Which of 9 single layers has a band gap of 1.910 eV, within 0.100 eV? Candidates were calculated one after another with rSCAN in VASP 6.6.1.

As a starting point, the following table gives the mean nearest-neighbour distance of each candidate from earlier calculations.

| candidate | mean nearest-neighbour distance (Å) |
|---|---|
| AlB3N4 | 1.492 |
| BiSb3Te3Se3 | 2.894 |
| AlSb | 2.553 |
| Cd2AsI | 2.679 |
| Mg2BrCl3 | 2.475 |
| GaTe | 2.553 |
| InSbTe2S | 2.851 |
| PtTe2 | 2.692 |
| AlAs | 2.340 |

The choice of the next candidate was based on earlier results for single layers, in which a larger mean nearest-neighbour distance mostly accompanies a smaller band gap. With AlB3N4 as the first candidate, the band gap is 4.594 eV. Next, AlAs was chosen for its larger mean nearest-neighbour distance of 2.340 Å, since the previous value was too high. It yields 1.975 eV. Accordingly, this is the crystal being sought, found after two runs.